Calculations with MACE-MPA-0, run in MACE 0.3.16, are used to find the pressure that brings the lattice parameter c of Bi2SeO2 (I4/mmm) to 12.2414 Å, allowing 0.0100 Å either way. The choice is limited, as the calculations can be carried out only at 0, 1.5, 3 and 4.5 GPa.

At 0 GPa, the starting point, the result is 12.3292 Å. Because pressure usually shortens the lattice parameters, a value that is too high points towards 1.5 GPa. Running that setting yields 12.2410 Å. That lies within the tolerance, and no further runs are needed. To hit 12.2414 Å exactly, interpolation between the runs suggests a setting of about 1.49 GPa.